We want the biaxial strain in the (0001) plane that brings the mean nearest-neighbour distance of GaBN2 (P3m1) to 1.6632 Å, give or take 0.0010 Å. Calculations with PBEsol, run in Quantum ESPRESSO 7.5, are used to find it. The set-up allows -2, -1, 0, +1 and +2 % only, so any answer has to come from one of these.

Starting at 0 %, the result is 1.6513 Å.

Current result too low. Physically, stretching a crystal usually moves its atoms apart. That points towards +2 %, which returns 1.6632 Å. This meets the target of 1.6632 Å to within the tolerance, and the search ends.